**Determination of the pressure at which WCS (C2/m) attains a prescribed lattice parameter c**

For WCS (C2/m), the pressure is sought at which the lattice parameter c equals 6.50 Å within a tolerance of 0.01 Å. The calculations are done with PBE in VASP. Only the settings 0, 2.5, 5, 7.5 and 10 GPa are available for the runs.

The first run, at 0 GPa, gives 6.53 Å.

With the value too high, the choice of the next setting follows from physics: pressure usually shortens the lattice parameters. The run at 2.5 GPa gives 6.50 Å. This lies within the tolerance of the target value, and no further runs are needed.